The aim was to find which of 8 hafnium-doped crystals that contain germanium has a change in volume per atom of −1.63 %, within 0.10 %. Candidates were calculated one after another using r2SCAN in the unnamed plane-wave code.

The following table reports, for each candidate, the distance to the site's neighbours obtained in earlier calculations.

```
candidate   crystal structure                      defect  mean distance to neighbours (Å)
YGe3                     Cmcm  Hf-doped, cell of 32 atoms                            2.952
Si3Ge2SnN8                 Pm  Hf-doped, cell of 28 atoms                            2.009
YAuGe                  P6_3mc  Hf-doped, cell of 24 atoms                            3.181
ScZrGa2Ge2               Amm2  Hf-doped, cell of 36 atoms                            2.970
Zr5Ge3               P6_3/mcm  Hf-doped, cell of 32 atoms                            3.254
Si3GeSn2N8                 Pm  Hf-doped, cell of 28 atoms                            1.996
Sc5Ge3               P6_3/mcm  Hf-doped, cell of 32 atoms                            2.866
TiTaSi2Ge2                 C2  Hf-doped, cell of 36 atoms                            2.920
```

The search is guided by a trend seen in earlier results for hafnium-doped crystals that contain germanium. In these, a larger distance to the site's neighbours is mostly accompanied by a smaller change in volume per atom. For the first candidate, Hf-doped Sc5Ge3, the change in volume per atom came out as −0.26 %. With the result above the target, we turned to Hf-doped YAuGe, whose distance to the site's neighbours of 3.181 Å is larger. It yielded −1.69 %. It is therefore the crystal that was looked for. The search required two runs.